Out of 15 crystals that contain sulfur, we want the one with a minimum direct gap of 0.48 eV within 0.07 eV. The minimum direct gap comes from WC calculations in GPAW, done candidate by candidate. Before these calculations, all structures had been relaxed with PBE. The candidates and their known mean atomic mass are listed in the table below.

```
candidate,mean atomic mass (u)
BeCd2Se2S (Imm2),70.6
Ba2Ti2SO5 (Pmm2),48.2
Pb2TeS (R-3m),143.5
Ba2Hf2SO5 (Pmmm),74.4
Zn2SeS (P3m1),60.4
Zn2SeS (P-4m2),60.4
InS (Pnnm),73.4
Zn6Te5S (Cm),88.5
MgCd2Se2S (Imm2),73.2
Pb2SeS (P4/mmm),131.4
ZnCd2SeS2 (P3m1),72.2
ZnCd2Se2S (Imm2),80.0
CaSO4 (F-43m),22.7
Bi2TeS2 (I4_1md),121.9
Li2TaNbS6 (R3),48.0
```

Among crystals that contain sulfur, a higher mean atomic mass mostly goes with a smaller minimum direct gap, according to earlier results. This tells us where to look first.

Our first calculation is for Zn2SeS (P3m1): 1.24 eV. That is too high, so next we take a crystal with a higher mean atomic mass: ZnCd2Se2S, whose mean atomic mass is 80.0 u. It gives 0.56 eV. A straight line through the last two results puts the target at a mean atomic mass of about 82.3 u. Of the candidates left, Zn6Te5S comes nearest (88.5 u), and it gives 0.67 eV. The result for Zn6Te5S moved away from the target, against the rule of thumb, so the mean atomic mass is not all that counts. We carry on with the search. To bring the value down we choose a higher mean atomic mass: Bi2TeS2 has 121.9 u and gives 1.32 eV. The value for Bi2TeS2 moved the wrong way, which shows that the mean atomic mass is not the whole story. We keep going. To bring the value down we choose a higher mean atomic mass: Pb2TeS has 143.5 u and gives 0.54 eV. That is close enough to 0.48 eV, and this crystal is the one we were after.